### The pressure needed for a given volume per atom of InCuAg2 (P3m1)

The aim is to find the pressure that brings the volume per atom of InCuAg2 (P3m1) to 15.56 Å³, to within 0.10 Å³. Each run is a calculation with PET-MAD-S 1.6 in UPET 0.3.1. Calculations are available only at 0, 4, 8, 12 and 16 GPa.

The search begins at 8 GPa, which gives 16.11 Å³. So far the value is too high. It is known that pressure lowers the volume per atom, and this points to 12 GPa as the next setting. The calculation there gives 15.63 Å³. This meets the target of 15.56 Å³ within the tolerance, which ends the search.